### Screening crystals that contain fluorine for a target band gap

Here we search 14 crystals that contain fluorine for a band gap of 4.1 eV, allowing 0.3 eV either way. Every calculation is a WC run in GPAW 26.7.0, made for one candidate before moving on. Before these calculations were made, each structure was relaxed using PBEsol.

The table lists the candidates together with their mean atomic masses, which are already known.

| candidate | mean atomic mass (u) |
|---|---|
| RbMgF3 (cubic perovskite) | 33 |
| ScNbF8 (Amm2) | 29 |
| CeTl3F6 (Fm-3m) | 87 |
| SrCaF4 (Fd-3m) | 34 |
| NbGaF8 (Cmmm) | 31 |
| NaCoF3 (Cmcm) | 28 |
| Cs2NaInF6 (Fm-3m) | 52 |
| K2PbF4 (I4/mmm) | 52 |
| RbZnF3 (cubic perovskite) | 42 |
| CdPtF6 (R-3) | 53 |
| CsBrF6 (R-3) | 41 |
| NaMgF3 (Cmcm) | 21 |
| Ag4AsF (R-3m) | 88 |
| Sn2OF2 (P4_2/nmc) | 58 |

Previous results for crystals that contain fluorine suggest that a higher mean atomic mass generally accompanies a smaller band gap. The choice of candidate is guided by this. The first candidate is RbZnF3, whose band gap comes out at 3.7 eV. The result is below the target. The next candidate should have a lower mean atomic mass, and CsBrF6, at 41 u, gives 4.0 eV. This is the crystal that meets the target of 4.1 eV, and we stop after two runs.